For 9 crystals of space group P-3m1 that contain silicon, SevenNet-0 calculations in SevenNet 0.13.0 determine the elastic constant C33 one crystal at a time until one matches 200 GPa within 4 GPa.

Each candidate already has a formation energy from earlier calculations. The table collects these values.

<table>
<tr><th>candidate</th><th>formation energy (eV/atom)</th></tr>
<tr><td>MgCu2SiO4</td><td>−1.38</td></tr>
<tr><td>SnSiO4</td><td>−1.86</td></tr>
<tr><td>Co2PdSi6</td><td>−0.42</td></tr>
<tr><td>HfMnIn2Si2</td><td>0.11</td></tr>
<tr><td>ZnPtSi2</td><td>−0.28</td></tr>
<tr><td>Co2RuSi6</td><td>−0.44</td></tr>
<tr><td>Ni3RuSi2</td><td>−0.51</td></tr>
<tr><td>Ni3PdSi2</td><td>−0.55</td></tr>
<tr><td>HfTiIn2Si2</td><td>−0.01</td></tr>
</table>

Among crystals of space group P-3m1 that contain silicon, a higher formation energy mostly goes with a lower elastic constant C33, according to earlier results. The search uses this to pick candidates. The first candidate is HfMnIn2Si2, with an elastic constant C33 of 125 GPa. Since the value is too low, we move to a lower formation energy and calculate Ni3PdSi2 (−0.55 eV/atom), which yields 282 GPa. From a straight line through the last two points, the target lies at a formation energy near −0.21 eV/atom. The nearest remaining crystal, ZnPtSi2 at −0.28 eV/atom, returns 224 GPa. The last two results, joined by a straight line, point to a formation energy of about −0.17 eV/atom. Of the candidates left, HfTiIn2Si2 lies closest with −0.01 eV/atom. It gives 185 GPa. The results so far and the search rule suggest that the wanted crystal should have a formation energy between −0.28 eV/atom and −0.01 eV/atom. No untried candidate falls in this range, so the search stops here. Across four runs, the closest value is 185 GPa, for HfTiIn2Si2.